A target effective hole mass among crystals that contain nitrogen

Aim: among 9 crystals that contain nitrogen, find one with an effective hole mass of 0.326 mₑ, within 0.010 mₑ. Candidates are calculated one by one with LDA in ABINIT 10.8.3. Before these calculations, the crystal structures had been relaxed with PBEsol.

From earlier calculations, the candidates have the following band gaps:

| candidate | structure | band gap (eV) |
|---|---|---|
| ScAl2InN4 | P3m1 | 1.6 |
| YAl2InN4 | P3m1 | 1.4 |
| B4PN3 | P-43m | 1.6 |
| Cs2LiIrC6N6 | Fm-3m | 5.1 |
| B4P3N | P-43m | 0.6 |
| BN | zinc blende | 4.4 |
| GaAlN2 | I-42d | 2.9 |
| InBN2 | P-4m2 | 0.9 |
| Ga3P2N | Cmc2_1 | 1.5 |

Among crystals that contain nitrogen, those whose band gap is larger have mostly shown a larger effective hole mass in earlier results. The search uses this as a guide. The search starts with B4PN3, which gives 0.422 mₑ. The result is too high. Next comes YAl2InN4, whose band gap is smaller (1.4 eV). It gives 0.488 mₑ. Against the rule of thumb, YAl2InN4 lands further from the target. The band gap alone does not decide the result, and the search continues. To come down, the next choice is InBN2, whose band gap of 0.9 eV is smaller. It gives 0.330 mₑ. This crystal fits the target, so the search stops here.